Among 10 crystals of two elements, the aim is to find one whose electronic permittivity is 7.24, within 0.10. Each candidate is calculated in turn with r2SCAN using the unnamed plane-wave code.

Earlier calculations give the band gap of each candidate, as listed below.

```
candidate  structure  band gap (eV)
SrSe       rock salt           2.67
MgCl2         rutile           5.54
SnSe2          I-42d           1.70
SrO         P6_3/mmc           3.03
BaF2           P-62m           7.09
GaN        rock salt           1.16
ThO2            Pnma           4.02
SrO        NiAs type           3.54
CO2           P2_1/c           7.08
SrCl2       fluorite           5.94
```

The choice is guided by a trend seen in earlier results for crystals of two elements: those with a larger band gap mostly show a lower electronic permittivity.

For the first candidate, SrSe, the result is 4.69. The value falls short of the target. Next is GaN, which has a smaller band gap (1.16 eV), and it gives 7.31. That matches the target of 7.24, and the search stops with this crystal.